Biaxial strain in the (001) plane and the mean nearest-neighbour distance of Sr2TiSnO6 (P4mm)

For Sr2TiSnO6 (P4mm), the biaxial strain in the (001) plane is sought that gives a mean nearest-neighbour distance of 2.0833 Å to within 0.0010 Å. Each setting is evaluated with LDA in GPAW. Calculations are available only at 0, +0.75, +1.5 and +2.25 %, so the question can be answered only for these settings.

The first run, at 0 %, gives 2.0772 Å. It is known that stretching a crystal usually moves its atoms apart. With the current value too low, the search therefore continues at +0.75 %, where the result is 2.0838 Å. The result is close enough to the target value of 2.0833 Å, so the search ends after two runs. From interpolation between the runs, a value of exactly 2.0833 Å is expected at about +0.693 %.